For Al2NiRh (P4/mmm), the strain along [001] under uniaxial stress is sought at which the Fermi velocity equals 4.46 ×10⁵ m/s within 0.02 ×10⁵ m/s. All runs use r2SCAN in GPAW. Relaxed structures served as input, obtained beforehand with PBE. Calculations are available only at the following settings: -1.2, 0, +1.2 and +2.4 %.

A first calculation at 0 % returns 4.63 ×10⁵ m/s. Too high, and with only one point the trend is unknown. A run at −1.2 % gives 4.46 ×10⁵ m/s. With that, the result lies within the tolerance, and the search stops after two runs.